A search among crystals of space group P-1 for a given band gap

The question is which of the 13 crystals of space group P-1 reaches a band gap of 3.0 eV within 0.1 eV. Each candidate gets its own calculation with PBE in VASP 6.6.1. The geometries come from an earlier relaxation with PBEsol. The candidates and their known mean atomic mass are as follows:

```
candidate      mean atomic mass (u)
Na4SnO4                       30.52
RuAs4                         80.15
LuV4AgO12                     37.70
RuP4                          44.99
Sr2SeSO6                      38.23
HfSi2GeO8                     36.27
Hf2SiSnO8                     52.65
BaCdAs2O7                     46.51
LuTa4AgO12                    66.59
Na4GeO4                       25.40
Na4PbO4                       40.35
Hf4ZnAl2Ga4Ag                101.67
HfTa2Nb2C5                    78.63
```

In crystals of space group P-1, mean atomic mass and band gap mostly move in opposite directions, according to earlier results. So a higher mean atomic mass points to a smaller band gap. This guides the choice. First comes HfSi2GeO8, with a band gap of 2.8 eV. The result lies below the target. Next is Na4SnO4, with a lower mean atomic mass of 30.52 u. It gives 2.2 eV. The rule of thumb fails for Na4SnO4, since the result moved away from the target. More than the mean atomic mass plays a role. The search goes on. Since the value lies below the target, we move to a lower mean atomic mass and take Na4GeO4, at 25.40 u. It yields 3.0 eV. This is the crystal that was sought. The search ends.